Tuning the mean nearest-neighbour distance of Si2SnC (Fmm2) by strain along [001] under uniaxial stress

Using CP2K with rev-vdW-DF2, I determine at which strain along [001] under uniaxial stress the mean nearest-neighbour distance of Si2SnC (Fmm2) is 2.014 Å, to within 0.001 Å. I can run the calculations only at the following settings: -1, 0, +1 and +2 %.

The first run, at 0 %, gives 2.008 Å.

So far the value is too low. It is known that stretching a crystal usually moves its atoms apart. I therefore choose +1 % as the next setting and obtain 2.011 Å.

A straight line through the last two runs reaches the target at about +2.0 %. The nearest available setting is +2 %, which gives 2.014 Å.

This is close enough to 2.014 Å, so no further run is needed.